The task was to find the biaxial strain in the (001) plane at which the strain normal to the plane of KTaO3 (cubic perovskite) reached 0.40 %, within 0.08 %. This was determined with r2SCAN calculations in GPAW. The available runs covered -2.4, -1.2, +1.2 and +2.4 %, and nothing in between or beyond.

At -2.4 %, the initial run yielded 0.89 %.

Because a crystal that is stretched in a plane usually gets thinner across it, and because the value so far was too high, the search continued with +1.2 %. This run gave -0.41 %.

A linear estimate from the last two results put the target at about -1.0 %. The run was made at -1.2 %, the closest setting, and gave 0.43 %.

This satisfied the target value, 0.40 %, within the tolerance. The search was stopped after three runs.